Adjusting biaxial strain in the (001) plane to reach a target density in Ca2Cr2O5 (Pbam)

For Ca2Cr2O5 (Pbam), we look for the biaxial strain in the (001) plane that gives a density of 4.37 g/cm³ within 0.01 g/cm³. The density is calculated with PBEsol, using the unnamed code. For this question, the set of allowed settings is fixed: -2, -1, 0, +1 and +2 %.

Starting at 0 %, the calculation gives 4.28 g/cm³. At this point the result is too low. It is known that stretching a crystal usually lowers its density. Applying this, the next setting is -1 %, and the run gives 4.32 g/cm³. A straight line through the last two runs reaches the target at about -2.2 %. The nearest available setting is -2 %, and it gives 4.38 g/cm³. This is within the tolerance, so the search ends.

The following table summarizes every run above, listed in the sequence in which it was done.

```
strain (%),density (g/cm³)
0,4.28
-1,4.32
-2,4.38
```